The question was which of 16 crystals of four elements comes to a volume per atom of 15.13 Å³, within 0.80 Å³. I calculated the volume per atom one candidate at a time with CHGNet 0.3.0 in the chgnet package.

The table below lists the mean atomic mass of each candidate, which was already known.

| candidate | mean atomic mass (u) |
|---|---|
| AlGa2SbP2 (Imm2) | 58 |
| MgV2ZnO6 (Amm2) | 29 |
| Mg2Cd2TeS3 (Pmmm) | 62 |
| Ca2Zn2SeS3 (P3m1) | 48 |
| Re2WMoO12 (P4mm) | 53 |
| ZnFe4GeO8 (F-43m) | 35 |
| Ti3MoCN (Imm2) | 44 |
| CdHgTeS (R3m) | 118 |
| Zr2HfSnO8 (Amm2) | 51 |
| K2La2Sn3O10 (I4/mmm) | 51 |
| BaFeCoAs2 (I-4m2) | 80 |
| Cd3Br2Cl2F2 (Fmmm) | 67 |
| Si2GeSnO8 (Immm) | 31 |
| AlGa3In2As6 (P3m1) | 76 |
| AlGaIn2P4 (R3m) | 56 |
| La2AlFeO6 (R-3) | 46 |

Since earlier results for crystals of four elements show that a higher mean atomic mass mostly comes with a larger volume per atom, I let this guide the choice.

My first choice was Ca2Zn2SeS3, and its volume per atom turned out to be 26.27 Å³. To bring the value down, the next candidate needed a lower mean atomic mass, so I took MgV2ZnO6 (29 u), which gave 14.59 Å³. That matches 15.13 Å³, so this crystal is the one the search was after.